**Finding the right share of Tl replaced by In for the formation energy of Tl3SbS4 (I-43m)**

For Tl3SbS4 (I-43m), we want a formation energy of −0.235 eV/atom (within 0.007 eV/atom) and ask which share of Tl replaced by In gives it. Calculations with PBE in VASP were used to find out. The runs were limited to 0, 33.3, 66.7 and 100 %, so no other settings were available to us.

The first run, at 0 %, gives −0.276 eV/atom. The value from the first run, at the extreme setting, was too low. With only one direction left to go, we moved on to 33.3 %. This run gave −0.232 eV/atom. This is close enough to −0.235 eV/atom, and we are done after two runs.